# Cs2SnI6 (Fm-3m): locating a target volume per atom as a function of biaxial strain in the (001) plane

For Cs2SnI6 (Fm-3m), the biaxial strain in the (001) plane yielding a volume per atom of 41.59 Å³ to within 0.07 Å³ is sought. PET-MAD-S 1.6+D3(BJ) calculations with UPET 0.3.1 are used for this purpose. Calculations were restricted to -3, -2, -1 and 0 %.

The first run, at 0 %, gives 43.02 Å³. The current value was too high. Given that stretching a crystal usually gives it more volume, a run at -1 % was carried out, and 42.62 Å³ was found.

The target is estimated at roughly -3.6 % by a straight line through the last two points. The calculation is performed at the nearest available setting, -3 %, giving 41.63 Å³. This result is within the tolerance, so the search was concluded.